The aim is to find, among 10 crystals that contain aluminium, one with a formation energy of −0.9686 eV/atom, to within 0.0700 eV/atom. Candidates are calculated one after another with r2SCAN, using VASP 6.6.1.

The mean nearest-neighbour distance of each candidate is known from earlier calculations:

```
candidate          structure  mean nearest-neighbour distance (Å)
Al5Ga3Sb8                 Cm                                 2.67
Ti3V3Al2C4              P3m1                                 2.18
AlGaO3      cubic perovskite                                 1.96
Sc3AlN4               P2_1/m                                 2.17
AlPt               CsCl type                                 2.65
Al7Sb3P4                 R3m                                 2.44
Al2In3P5                 R3m                                 2.45
AlGa2InSb4            P222_1                                 2.84
ScAl2Ga3N6                Cm                                 1.93
LaLuAl2O6                 Pm                                 1.94
```

Earlier results for crystals that contain aluminium show that those with a larger mean nearest-neighbour distance mostly have a higher formation energy. This guides the choice of the next candidate.

1. The search begins with LaLuAl2O6, whose formation energy is −3.3712 eV/atom.
2. Too low, so a larger mean nearest-neighbour distance is wanted next. AlPt, with 2.65 Å, gives −0.9972 eV/atom.

The result is within the tolerance. This is the crystal we were searching for.